Screening crystals of space group P-4m2 for a given volume per atom

Among 11 crystals of space group P-4m2, I searched for one whose volume per atom equals 13.3 Å³ to within 0.5 Å³, using PBE calculations in VASP, one candidate at a time. The following table lists the mean atomic mass of each candidate, which was known before the search.

| candidate | mean atomic mass (u) |
|---|---|
| NbI2N | 90.2 |
| Cd2S | 85.6 |
| Zn2SnN2 | 55.5 |
| Hf2WS2 | 121.0 |
| Be3CdSe4 | 56.9 |
| In2SbSe3 | 98.1 |
| Ga3AsP2 | 57.7 |
| C | 12.0 |
| Si3GeO8 | 23.7 |
| Ta2AlN2 | 83.4 |
| Al3Si2I | 44.0 |

In earlier results for crystals of space group P-4m2, the ones whose mean atomic mass is higher mostly have a volume per atom that is larger. This trend, which I apply only within crystals of space group P-4m2, guided the choice.

1. For the first candidate, Ga3AsP2, the calculation gives 21.8 Å³.
2. Since the result exceeds the target, the next candidate has a lower mean atomic mass. I took C (12.0 u) and obtained 7.6 Å³.
3. A straight line through the last two results puts the target at a mean atomic mass of about 30.3 u. Of the remaining candidates, Si3GeO8 comes nearest (23.7 u), and it gives 18.2 Å³.

The closest value I obtained was 18.2 Å³, for Si3GeO8. Taken together with the rule used to guide the search, the results so far place the mean atomic mass of the wanted crystal between 12.0 u and 23.7 u. Because none of the remaining untried candidates lies in that window, the search ends here without a match.